**A screen of crystals of three elements by band gap**

This part of the data set asks which of 8 crystals of three elements has a band gap of 4.7 eV, within 0.2 eV. The band gap is calculated for one candidate at a time with r2SCAN+D4 in the unnamed code. The following table shows the mean atomic mass of all candidates, known in advance.

```
candidate,structure,mean atomic mass (u)
BHO2,P2_1/c,11
BiVO4,I4_1/amd,54
GeSb4Te7,P-3m1,121
CsPbI3,cubic perovskite,144
BaZrO3,cubic perovskite,55
PbZrO3,Pm-3m,69
V2AlC,P6_3/mmc,35
KNiF3,cubic perovskite,31
```

Within crystals of three elements, previous results show an opposite trend between the two properties: as the mean atomic mass increases, the band gap mostly decreases. The next candidate is chosen with this in mind.

1. The search begins with V2AlC, which gives 0.0 eV.
2. That is below the target. The next candidate therefore has a lower mean atomic mass: BHO2, at 11 u, which gives 7.2 eV.
3. Drawing a straight line through the last two points gives a mean atomic mass of roughly 19 u for the target, and the nearest remaining candidate, KNiF3 (31 u), yields 2.5 eV.

This search did not find a matching crystal in three runs. Its results, read together with the search rule, place the wanted mean atomic mass between 11 u and 31 u. No untried candidate has a mean atomic mass within those bounds. The closest value obtained was 2.5 eV, for KNiF3.